The target was a mean nearest-neighbour distance of 2.106 Å, within 0.001 Å, for ZrO2 (P2_1/c), to be reached by choosing the shear strain between [010] and [001]. The calculations were done with CHGNet 0.3.0 in the chgnet package. Only 0, +2.25, +4.5 and +6.75 % were available as settings for the runs.

The first run, at 0 %, gave 2.116 Å. Because the first run had already used an extreme setting and its value was too high, the search could only move in one direction. The next run used +2.25 %, which gave 2.111 Å. A linear estimate from the last two runs put the target at about +4.5 %, so the next run was at +4.5 %, the closest setting available. It gave 2.106 Å. The result matched the target of 2.106 Å within the tolerance, and no further runs were made.